Finding the pressure that sets the lattice parameter c of K2TiMoO6 (P4/mmm)

We wish to know the pressure at which the lattice parameter c of K2TiMoO6 (P4/mmm) comes to 7.6260 Å, give or take 0.0100 Å. Calculations with r2SCAN, carried out in VASP, will settle the question. The calculations can be carried out only at the following settings: 0, 5, 10, 15 and 20 GPa.

The opening run is made at 5 GPa, and it returns 7.8243 Å.

Our value is too high at this stage. Since pressure usually shortens the lattice parameters, the next setting to try is 10 GPa, and it gives 7.7510 Å.

A linear estimate from the last two runs puts the target at roughly 18.5 GPa. The nearest setting we can use is 20 GPa, and there the result is 7.6315 Å.

This is within the tolerance, so the search stops here.